The aim is to find the biaxial strain in the (0001) plane at which AlGaBi2 (P3m1) has a mean nearest-neighbour distance of 2.7528 Å, to within 0.0010 Å. Calculations were performed with PET-OMAD-S using UPET. Calculations are available only at the following settings: 0, +1, +2 and +3 %.

The search begins at +2 %, where the result is 2.7614 Å.

As stretching a crystal usually moves its atoms apart, and the value obtained so far was too high, the search continued with +1 %. The result was 2.7531 Å. The search therefore ends, having required two runs in total.